## Finding the biaxial strain in the (111) plane at which CdS (zinc blende) reaches a target band gap

To find the biaxial strain in the (111) plane that gives CdS (zinc blende) a band gap of 0.81 eV (within 0.01 eV), I ran a series of PBEsol calculations in VASP 6.6.1. Runs can be set up at 0, +1, +2 and +3 %, but not at any setting other than these.

At 0 % the result is 1.01 eV. The first run used a setting at one end of the range, and its value came out too high. That leaves only the settings on one side, so the next run uses +2 %. It gives 0.87 eV.

Drawing a straight line through the last two points puts the target near +2.9 %. I used +3 %, the closest available setting, and got 0.81 eV. That falls within the tolerance around the target, which ends the search.